This section describes a search for the strain along [110] under uniaxial stress that brings the effective electron mass of SiGeS4 (I-4) to 1.116 mₑ, within 0.010 mₑ. All runs use PBE in GPAW. The set of admissible settings is restricted to 0, +1.2, +2.4 and +3.6 %.

The first run, at 0 %, gives 1.061 mₑ. With the first run placed at the limit of the range and its value below the target, the choice of direction is fixed. The workflow proceeds to +2.4 %, for which the result is 1.188 mₑ. On a linear estimate from the last two runs, the target lies near +1.0 %. The closest setting available is +1.2 %, and the result there is 1.120 mₑ. This is sufficiently close to 1.116 mₑ, and the search concludes at this point.

For reference, all runs described above are summarised below in chronological order.

| strain (%) | electron mass (mₑ) |
|---|---|
| 0 | 1.061 |
| 2.4 | 1.188 |
| 1.2 | 1.120 |